Using Quantum ESPRESSO with PBE, we locate the strain along [100] under uniaxial stress at which Ba2ZrTiO6 (Amm2) reaches a minimum direct gap of 3.07 eV to within 0.01 eV. The available settings are limited to -1, -0.5, 0, +0.5 and +1 %.

Our starting point is 0 %, with a result of 3.14 eV.

This is too high, and a single run does not show which way to go, so we add a run at +1 %. It gives 3.07 eV. The result meets the target of 3.07 eV within the tolerance, so the search stops after two runs.